**Finding a crystal with a given transverse speed of sound among crystals that contain copper**

We search 15 crystals that contain copper for one with a transverse speed of sound of 2.2 km/s, within 0.1 km/s. One candidate at a time is calculated with PET-OMat-S in UPET 0.3.1.

The table below lists the mean nearest-neighbour distance for each candidate. These values come from earlier calculations.

```json
[
  {"candidate": "Al2Co5Cu (P3m1)", "mean nearest-neighbour distance (Å)": 2.4627},
  {"candidate": "InTlCu2Se2S2 (C2)", "mean nearest-neighbour distance (Å)": 2.4138},
  {"candidate": "Rb2CuPbBr6 (Fm-3m)", "mean nearest-neighbour distance (Å)": 2.8995},
  {"candidate": "MgCuS2 (P-4m2)", "mean nearest-neighbour distance (Å)": 2.3306},
  {"candidate": "ZnGaCuS3 (Cm)", "mean nearest-neighbour distance (Å)": 2.3038},
  {"candidate": "Cu2PbS2 (I4/mmm)", "mean nearest-neighbour distance (Å)": 2.5522},
  {"candidate": "Al2Cu2Pt (R3m)", "mean nearest-neighbour distance (Å)": 2.5826},
  {"candidate": "CsCuCl3 (cubic perovskite)", "mean nearest-neighbour distance (Å)": 2.6953},
  {"candidate": "AlCuAg2 (P3m1)", "mean nearest-neighbour distance (Å)": 2.6389},
  {"candidate": "Co3Cu (P-3m1)", "mean nearest-neighbour distance (Å)": 2.4589},
  {"candidate": "Cu3Rh (R-3m)", "mean nearest-neighbour distance (Å)": 2.5660},
  {"candidate": "ScIn2Cu3O6 (C2/m)", "mean nearest-neighbour distance (Å)": 1.9294},
  {"candidate": "Al3CuAs2Se2 (P-4m2)", "mean nearest-neighbour distance (Å)": 2.4520},
  {"candidate": "Cu2SeS (R-3m)", "mean nearest-neighbour distance (Å)": 2.4702},
  {"candidate": "K4CuAs2 (R-3m)", "mean nearest-neighbour distance (Å)": 2.9347}
]
```

Earlier results for crystals that contain copper show that those with a larger mean nearest-neighbour distance mostly have a lower transverse speed of sound. This rule guides the choice of the next candidate. The first candidate is AlCuAg2. Its transverse speed of sound comes out as 1.7 km/s. To raise the result, we choose a smaller mean nearest-neighbour distance. The candidate Al3CuAs2Se2 (2.4520 Å) gives 2.9 km/s. Linear estimate: a mean nearest-neighbour distance of about 2.5610 Å. Nearest candidate left: Cu3Rh, with 2.5660 Å. Result: 2.6 km/s. The value exceeds the target, so a crystal with a larger mean nearest-neighbour distance comes next. For Al2Cu2Pt, with 2.5826 Å, the result is 2.2 km/s. This result is within the tolerance, so this is the crystal being sought.